We look for a crystal with a substitution energy of 0.91 eV, give or take 0.20 eV, among 14 point defects in crystals that contain silicon. Each candidate is calculated in turn with PBEsol in the unnamed code. The candidates and their change in volume per atom, as known from earlier calculations, are these:

```
candidate   crystal structure                      defect  change in volume (%)
UOs2Si2                I4/mmm  As-doped, cell of 40 atoms                   0.3
SiO2                     C2/c  Yb-doped, cell of 36 atoms                   8.5
MgSiO3                    R-3  Ga-doped, cell of 40 atoms                   1.9
Si                    diamond  Mo-doped, cell of 54 atoms                   0.4
WSi2                   I4/mmm  Zn-doped, cell of 48 atoms                   0.2
SiC               zinc blende  Mg-doped, cell of 54 atoms                   1.3
NiSi2                fluorite  In-doped, cell of 48 atoms                   3.9
VSiC2                    P3m1  Ga-doped, cell of 48 atoms                   0.7
Ta5Si3                 I4/mcm  In-doped, cell of 32 atoms                   1.6
Mg2Si            antifluorite  Sn-doped, cell of 48 atoms                   1.3
Si5Ge6Pb                 P3m1  As-doped, cell of 36 atoms                   0.3
Zn2SiO4                 I-42d  In-doped, cell of 42 atoms                   2.3
WMoSi2Ge2                Amm2  Zr-doped, cell of 36 atoms                   1.6
Zr3SiGe2N8               Imm2  Bi-doped, cell of 28 atoms                   2.6
```

Earlier results for point defects in crystals that contain silicon show that those with a larger change in volume per atom mostly also have a higher substitution energy. We used this to guide the choice of candidates.

The search begins with Ga-doped MgSiO3. Its substitution energy is 5.12 eV. To bring the value down, we take Zn-doped WSi2, which has a smaller change in volume per atom (0.2 %). This gives 0.99 eV. This crystal therefore meets the requirement, which completes the search after two runs.